**Search for a target mean nearest-neighbour distance among crystals of space group Cmmm**

Which of 8 crystals of space group Cmmm has a mean nearest-neighbour distance of 2.116 Å, to within 0.030 Å? The mean nearest-neighbour distance is obtained candidate by candidate from PBEsol calculations in VASP.

Already known for all candidates is the mean atomic mass, shown in the table below.

| candidate | mean atomic mass (u) |
|---|---|
| LiTa2AgS6 | 67 |
| Fe3Co2Pt | 80 |
| BaCaO4 | 40 |
| BaO2 | 56 |
| Zr3MoN4 | 53 |
| Fe9AuSn2 | 78 |
| Zr3SiO8 | 36 |
| BaSrPd4As4 | 95 |

Earlier results for crystals of space group Cmmm show that those with a higher mean atomic mass mostly have a larger mean nearest-neighbour distance. This trend guides the choice of candidates. The initial calculation, for Fe9AuSn2, yields 2.618 Å. As the result exceeds the target, the next candidate has a lower mean atomic mass. This is BaCaO4, at 40 u, which gives 1.851 Å. Following a straight line through the two most recent results leads to a mean atomic mass near 53 u. The next candidate is therefore Zr3MoN4, at 53 u, giving 2.237 Å. The search ended without a match. The results so far and the rule that guided the search place the wanted crystal at a mean atomic mass between 40 u and 53 u, but none of the untried candidates lies in that range. The closest result was that of Zr3MoN4, at 2.237 Å.